The longitudinal speed of sound of La (fcc) should come to 3.119 km/s, within 0.080 km/s. Runs with PET-OMAD-S in UPET search for the share of La replaced by Y that gives it. We can run at 0, 25, 50, 75 and 100 % only.

At 100 %, the first run gives 3.753 km/s.

Because the first run already sits at the end of the available range and its result is too high, the search continues on the one remaining side with 75 %, which yields 3.139 km/s. The target, 3.119 km/s, is reached within tolerance, so the search ends here after two runs.